A search among crystals of four elements for a given density

Among 11 crystals of four elements, one with a density of 13.6 g/cm³, within 0.2 g/cm³, is sought. Calculations with PBE in VASP 6.6.1 are run one candidate at a time.

All candidates have a known mean atomic mass. The table gives these values.

```
candidate,structure,mean atomic mass (u)
CaMnSO,Pmmm,35.77
CaMgHN,C2,19.85
Zr3Ru2WSi3,Amm2,82.66
GaCo4AuS8,F-43m,54.21
Cs2TaNbS6,Fm-3m,73.20
BaZr2SnO6,P4/mmm,53.45
ScGa2BAs4,Pm,61.86
Zr3HfCN3,R3m,63.27
Sc2AlBN4,R3m,22.97
ZrHfW3Mo,R3m,152.86
Ga2In2AsP3,Cmm2,67.12
```

We choose candidates using a trend in earlier results for crystals of four elements. In these, the density is mostly higher when the mean atomic mass is higher. Zr3Ru2WSi3 is the first candidate. It gives 8.4 g/cm³. This is too low, so the next candidate has a higher mean atomic mass: ZrHfW3Mo, with 152.86 u. It gives 13.7 g/cm³. This matches the target of 13.6 g/cm³. The search stops with this crystal.